Among crystals that contain copper: which crystal has the maximum zone-centre phonon frequency without LO shift we need

We have 10 crystals that contain copper to choose from. We want one with a maximum zone-centre phonon frequency without LO shift of 288 cm⁻¹, give or take 5 cm⁻¹. Each candidate is calculated in turn with PBEsol in GPAW 26.7.0. The table below lists the mean nearest-neighbour distance for every candidate, taken from earlier calculations.

```
candidate   structure  mean nearest-neighbour distance (Å)
GaCuPtAs         P3m1                                 2.52
NbCu3Se4        P-43m                                 2.43
In2CuSbS2       I-4m2                                 2.48
ZnCuS2           P3m1                                 2.26
SrNiCuAs2       I-4m2                                 2.57
CuAg3      Cu3Au type                                 2.80
CoCuPdSn         P3m1                                 2.44
TiCu2Au        P4/mmm                                 2.63
CuSn2        fluorite                                 2.77
K3Cu3Sb2         R-3m                                 2.90
```

Earlier results for crystals that contain copper show that those with a larger mean nearest-neighbour distance mostly have a lower maximum zone-centre phonon frequency without LO shift. We use this to guide the choice.

We begin with K3Cu3Sb2 and get 254 cm⁻¹. Too low. The next candidate should have a smaller mean nearest-neighbour distance. We choose CuAg3, whose mean nearest-neighbour distance is 2.80 Å, and get 192 cm⁻¹. The result for CuAg3 moved away from the target. That goes against the rule of thumb. So the mean nearest-neighbour distance is not all that counts. The search goes on. We are below the target. So we look for a smaller mean nearest-neighbour distance. In2CuSbS2, at 2.48 Å, gives 285 cm⁻¹. This is the crystal we were looking for.